## PbF2 (fluorite): solving for the pressure that yields a given transverse speed of sound

We want to find the pressure at which PbF2 (fluorite) has a transverse speed of sound of 1.589 km/s, give or take 0.020 km/s. The runs use PBEsol in Quantum ESPRESSO. Calculations are possible at 0, 5, 10, 15 and 20 GPa, and at no other settings.

Running at 0 GPa first, we obtain 1.742 km/s. With the first run at the end of the range already too high, every remaining candidate lies on one side. The workflow picks 5 GPa and obtains 1.692 km/s. Going by a straight line through the two latest results, the target should be at roughly 15.3 GPa. So we take 15 GPa, the nearest available, and obtain 1.474 km/s. A straight line through the last two runs reaches the target at about 9.7 GPa. The nearest available setting is 10 GPa, which gives 1.597 km/s. That is close enough to 1.589 km/s, and the search ends after four runs.